### Looking for the right volume per atom among crystals that contain copper

Goal: find, among 9 crystals that contain copper, a crystal with a volume per atom of 17.249 Å³, within 0.500 Å³. We run PBEsol in VASP 6.6.1 on one candidate at a time.

We start from the mean atomic mass of each candidate, which is already known:

```
candidate         mean atomic mass (u)
Cu3Ru (C2/m)                      72.9
LiCuBrF (P3m1)                    42.3
TlCuF4 (R-3m)                     57.3
AlCuAg2 (I-4m2)                   76.6
InCuSe2 (P3m1)                    84.1
LuCuBrN (P3m1)                    83.1
CuBiSe2 (P3m1)                   107.6
LiAlCuAu (F-43m)                  73.6
Cu4SiSnO8 (C2/m)                  37.8
```

Here's a helpful pattern: among crystals that contain copper, the mean atomic mass and the volume per atom tend to rise together. A higher mean atomic mass mostly means a larger volume per atom.

1. Our first calculation is for InCuSe2, and it gives 24.090 Å³.
2. Since the result is above the target, we pick TlCuF4 with its lower mean atomic mass of 57.3 u. That gives 12.924 Å³.
3. A linear estimate from the last two runs points to a mean atomic mass of around 67.7 u. So next is Cu3Ru, at 72.9 u, and the result is 12.011 Å³.
4. So Cu3Ru took us further from the target, even though mean atomic mass said otherwise. Mean atomic mass is only a rough guide, and the search continues. Since the result is below the target, we pick LuCuBrN with its higher mean atomic mass of 83.1 u. That gives 17.704 Å³.

That matches the target of 17.249 Å³ within the tolerance, so this crystal is the one we wanted.